For NaSbO3 (R-3), the thickness of a film with (10-11) faces that brings the electron affinity to 4.1 eV within 0.1 eV was sought through calculations with PBE+D3(BJ) in CP2K. The structures used had been relaxed beforehand with PBE. Only the values 4.5, 9, 13.5 and 18 Å can be sampled in the calculations.

Initially, a value of 4.7 eV was obtained at 18 Å.

With the first run placed at the end of the range and its value found to be too high, the settings on one side were excluded. The calculation at 13.5 Å followed and gave 4.6 eV.

The last step went in the right direction but not far enough, so the next run was made further on, at 4.5 Å. It gave 4.1 eV.

The target of 4.1 eV was thus met within the tolerance, and no further runs were made.